This section looks for the biaxial strain in the (0001) plane that gives Mg4Te3Se (P3m1) a volume per atom of 31.79 Å³, within 0.03 Å³. All runs use PET-MAD-S 1.6 in UPET. Calculations are available only at -1.5, -1, -0.5 and 0 %.

The first run is at −1 %. It gives 31.41 Å³. A result that is too low calls for a change of setting. The change is chosen because stretching a crystal usually gives it more volume. −0.5 % is taken next. It yields 31.61 Å³.

The straight line through the last two points gives −0.05 %. The nearest possible setting is 0 %. There the value is 31.79 Å³. The result matches the target of 31.79 Å³ within the tolerance. No further run is needed.

The table below lists all runs described above, in the order in which they were made.

| strain (%) | volume per atom (Å³) |
|---|---|
| −1 | 31.41 |
| −0.5 | 31.61 |
| 0 | 31.79 |